The question is which of 13 crystals of space group I4mm that contain oxygen has an elastic constant C13 of 22.9 GPa, within 2.0 GPa. The elastic constant C13 is calculated with MACE-MPA-0 in MACE, for one candidate at a time. Below, the mean nearest-neighbour distance of each candidate is given. All values stem from earlier calculations.

```
candidate,mean nearest-neighbour distance (Å)
KNa2AuO2,2.22
KNa2CuO2,2.15
ScBiSO2,2.35
Sr3HfMoO7,2.18
CuSnO2,2.12
BaSrCa2Sb2O,2.84
La3BiCl4O4,2.62
Ca4BiSbO,2.73
KNa2AgO2,2.25
Li6PbO5,1.99
ZrNbPb2O6,2.11
Ba3RhSbO7,2.20
SmYCuO4,2.14
```

Earlier work on crystals of space group I4mm that contain oxygen gives a rule. A larger mean nearest-neighbour distance mostly means a lower elastic constant C13. The search follows this rule. The search starts with ScBiSO2. It gives 32.2 GPa. Since this is too high, La3BiCl4O4 is chosen next. Its mean nearest-neighbour distance, 2.62 Å, is larger. It gives 45.5 GPa. This is further from the target than before, although the rule of thumb said otherwise. The case of La3BiCl4O4 shows that the mean nearest-neighbour distance is not all that counts. The search goes on. Since the value exceeds the target, the next candidate should have a larger mean nearest-neighbour distance. The choice falls on BaSrCa2Sb2O (2.84 Å), which gives 22.4 GPa. This crystal fits. Three runs were made in all.